## Step by step: matching a target refractive index among crystals that contain oxygen

We have 12 crystals that contain oxygen, and we want to find one with a refractive index of 2.229, within 0.040. The refractive index is calculated with PBEsol in VASP 6.6.1, one candidate at a time.

The following table gives one value per candidate: its minimum direct gap, as found in earlier calculations.

| candidate | structure | minimum direct gap (eV) |
|---|---|---|
| Si3SnO8 | P2/m | 2.982 |
| Zn2Al3InO8 | R-3m | 2.899 |
| CO2 | P6_322 | 5.794 |
| Hf3GeO8 | Immm | 2.236 |
| BaCaMgTeO6 | F-43m | 2.395 |
| ZrTiO4 | R-3m | 1.829 |
| LiAsO3 | R-3 | 3.856 |
| Ca3CdO4 | Cmmm | 2.834 |
| Ba2ZrPbO6 | I4/m | 2.188 |
| La2YCu3O6 | C2/m | 2.490 |
| Rb2BaMgP2O8 | P-3m1 | 5.430 |
| BaTi2PbO6 | Fm-3m | 1.858 |

Let us use what is already known about crystals that contain oxygen. For these crystals, earlier results show that a larger minimum direct gap mostly comes with a lower refractive index, and this helps us decide which candidate to try. We begin the search with Zn2Al3InO8. The result is 1.943. Too low. So the next pick has a smaller minimum direct gap. ZrTiO4, with 1.829 eV, gives 2.808. Joining the last two results with a straight line points to a minimum direct gap near 2.545 eV. We choose La2YCu3O6, whose minimum direct gap of 2.490 eV is closest, and get 2.230. We can stop here: this crystal meets the target of 2.229.